Among 10 crystals of space group P-3m1 that contain tantalum, we look for a density of states near the Fermi level of 1.436 states/eV per atom within 0.010 states/eV per atom. Candidates are run one after another with PBEsol in VASP.

Below, each candidate is listed with its volume per atom from earlier calculations.

| candidate | volume per atom (Å³) |
|---|---|
| TaMoC2 | 10.89 |
| TaMo2N3 | 10.14 |
| Ta2WC3 | 10.72 |
| TaAl | 16.94 |
| HfTaAlC | 15.16 |
| Ti2TaC3 | 10.29 |
| Li2TaO2 | 8.96 |
| TiTa | 17.37 |
| Zr2TaC2N | 11.80 |
| ZrTaN2 | 11.38 |

Guiding the search is a trend seen earlier in crystals of space group P-3m1 that contain tantalum, whose members with a larger volume per atom mostly show a higher density of states near the Fermi level.

1. A first run on Ti2TaC3 yields 0.257 states/eV per atom.
2. Since the result falls short, the next pick has a larger volume per atom: TiTa at 17.37 Å³, yielding 1.431 states/eV per atom.

With this result, the crystal that was looked for is found after two runs.